**Searching crystals of space group P-42_1m for a target elastic constant C13**

Which of 8 crystals of space group P-42_1m has an elastic constant C13 of 162.2 GPa, within 5.0 GPa? I calculate the elastic constant C13 with PBEsol in GPAW, one candidate at a time.

From earlier calculations, I already have the formation energy for every candidate:

| candidate | formation energy (eV/atom) |
|---|---|
| BaTe2S | -0.85 |
| MgTe3 | -0.23 |
| MgSb2O6 | -1.71 |
| GeSnO4 | -1.73 |
| BaTeS2 | -1.14 |
| HfSnO4 | -2.60 |
| HfGeO4 | -2.55 |
| MgAs2O6 | -1.48 |

I chose candidates with this in mind: among crystals of space group P-42_1m, earlier results show that the elastic constant C13 is mostly lower where the formation energy is higher. MgSb2O6 comes first, and its elastic constant C13 is 104.6 GPa. The last result falls short, so I turn to HfGeO4, whose formation energy of -2.55 eV/atom is lower. This gives 160.1 GPa. It matches the target of 162.2 GPa, so the search ends with this crystal.